The question is this. At which pressure does the minimum optical phonon frequency of Al2AsP (R3m) reach 83.1 cm⁻¹, within 0.6 cm⁻¹? Calculations with PBEsol in VASP will answer it. Calculations are available only at the following settings: 0, 1.5, 3 and 6 GPa.

The first run, at 0 GPa, gives 85.2 cm⁻¹.

The value from the first run is too high. That run used the outermost setting, so nothing lies further in that direction. We therefore turn to 1.5 GPa, and obtain 82.7 cm⁻¹.

This is within the tolerance. No further run is needed.